Screening crystals of space group Im-3m for a target Debye temperature

The search covers 12 crystals of space group Im-3m and looks for a Debye temperature of 530 K, allowing 10 K. Candidates are calculated singly with PET-OMAD-S, using UPET.

As a starting point, the workflow draws on earlier calculations of the volume per atom, listed here for every candidate.

```
candidate  volume per atom (Å³)
SrCa3Pb12                  29.1
Re3MoO12                   13.3
Al4Co3Os                   11.9
Sc4Cu3Ag                   17.3
Al4CoRu3                   12.7
ScAl3Ir4                   14.0
Ti4FeRe3                   14.2
Ti4Fe3Re                   13.1
Ti4Be3Ru                   13.0
Al3Ru4Si                   12.8
Sc4Cu3Ru                   16.3
TaW7                       15.9
```

Among crystals of space group Im-3m, earlier results show that those with a larger volume per atom mostly have a lower Debye temperature. This guides the choice of the next candidate.

1. The search starts with ScAl3Ir4, and the calculation gives 404 K.
2. This is too low, so the next candidate should have a smaller volume per atom. The choice is Al4Co3Os, whose volume per atom is 11.9 Å³, and it gives 558 K.
3. From the last two points, a linear estimate suggests a volume per atom of roughly 12.3 Å³. The candidate nearest to this is Al4CoRu3, with 12.7 Å³, and its result is 535 K.

This crystal satisfies the target within the tolerance, which ends the search after three runs.